Reaching a target maximum zone-centre phonon frequency without LO shift in NbTe2 (CdI2 type) by varying the biaxial strain in the (0001) plane

The aim is to find the biaxial strain in the (0001) plane at which the maximum zone-centre phonon frequency without LO shift of NbTe2 (CdI2 type) reaches 257.8 cm⁻¹, within 1.0 cm⁻¹. Calculations with vdW-DF-C09 in SIESTA 5.4.2 are used to answer this. Runs can be performed at -3, -1.5, 0, +1.5 and +3 %, and at no settings in between.

Starting from +1.5 %, the first result is 251.4 cm⁻¹.
The result falls short of the target, and one run is not enough to tell which way to go. At -1.5 %, the second run yields 262.7 cm⁻¹.
According to a straight line through the previous two runs, the target lies at about -0.2 %. At 0 %, the setting closest to this, the calculation gives 258.5 cm⁻¹.
The result lies within the tolerance, and the search is complete after three runs.